Finding the pressure that gives AlH3 (R-3c) a wanted maximum zone-centre phonon frequency without LO shift

At which pressure does the maximum zone-centre phonon frequency without LO shift of AlH3 (R-3c) reach 1952.35 cm⁻¹, within 2.00 cm⁻¹? We answer this with PBEsol calculations in Quantum ESPRESSO. Only the settings 0, 1.5, 3, 4.5 and 6 GPa are available for runs.

Start with 6 GPa: the result is 1972.69 cm⁻¹. The first result, taken at an end of the range, was too high. That leaves settings on one side only, so we go on with 4.5 GPa, which yields 1962.75 cm⁻¹.

Draw a straight line through the last two results: it hits the target near 2.9 GPa. The nearest setting we can use is 3 GPa, and it gives 1953.29 cm⁻¹. That is close enough to the target of 1952.35 cm⁻¹, and we are done after three runs.

All runs described so far are collected in the following table in the order of calculation.

```
pressure (GPa),"max. phonon at Γ, no LO shift (cm⁻¹)"
6,1972.69
4.5,1962.75
3,1953.29
```